Task: find the share of Te replaced by As at which the lattice parameter a of CdHg3Te4 (P-43m) reached 6.501 Å, within 0.008 Å. Calculations were run with r2SCAN+rVV10 in the unnamed code. Only the settings 0, 6.25, 12.5 and 25 % were available for runs.

First run at 12.5 %: 6.450 Å. Since the value was too low and one run gave no direction, the next run was placed at 0 %. Result: 6.526 Å. Fitting a straight line to the last two runs gave about 4.1 %. The closest setting on hand, 6.25 %, was run next and gave 6.484 Å. The search stopped without success. Runs at the neighbouring settings 0 % and 6.25 % fell on either side of the target, 6.501 Å, both outside the tolerance. 6.25 % was the closer, with 6.484 Å. By linear interpolation the target corresponded to about 3.7 %.